# Thickness of a film with (101) faces required for a target mean nearest-neighbour distance in CuO (P4_2/mmc)

Calculations with r2SCAN in VASP determine the thickness of a film with (101) faces at which the mean nearest-neighbour distance of CuO (P4_2/mmc) comes to 1.879 Å, within 0.002 Å. Runs are available only at 7.6, 10.1, 12.6 and 15.1 Å.

The first run, at 12.6 Å, gives 1.888 Å. Too high, but the direction is not yet known, so the next run is at 7.6 Å. It gives 1.861 Å. With the target between the values at 7.6 Å and 12.6 Å, the run at 10.1 Å comes next and gives 1.878 Å. This meets the target of 1.879 Å within the tolerance, and the search stops after three runs.